At which biaxial strain in the (0001) plane does the density of ZrTa5C6 (P-3m1) reach 13.03 g/cm³, within 0.03 g/cm³? Calculations with PBE in VASP 6.6.1 answer this. Only the settings -3, -2, -1 and 0 % are available for runs.

The first run, at 0 %, gives 12.86 g/cm³. The value so far is too low. It is known that stretching a crystal usually lowers its density. The next run therefore used −2 % and gave 13.20 g/cm³. A straight line through the last two runs reaches the target at about −1.0 %. The nearest available setting is −1 %. It gives 13.03 g/cm³. This matches the target within the tolerance, so the search ends after three runs.

All runs described above are listed here in order.

| strain (%) | density (g/cm³) |
|---|---|
| 0 | 12.86 |
| −2 | 13.20 |
| −1 | 13.03 |